Using PBE in CP2K 2026.2, we look for the biaxial strain in the (0001) plane that brings the mean nearest-neighbour distance of LiPt2Sn (P6_3/mmc) to 2.683 Å, within 0.002 Å. Here the calculation accepts only a few settings, namely -0.75, 0, +0.75 and +1.5 %.

We begin at 0 %, which gives 2.722 Å.

The value lies above the target. A single run gives no direction, so we add a second run at −0.75 %, which gives 2.723 Å.

That moves us away from the target. We turn round and run at +0.75 %, which gives 2.709 Å.

We are moving toward the target, but too slowly. A run further on, at +1.5 %, gives 2.684 Å.

That value lies close enough to the target, 2.683 Å, and we stop after four runs.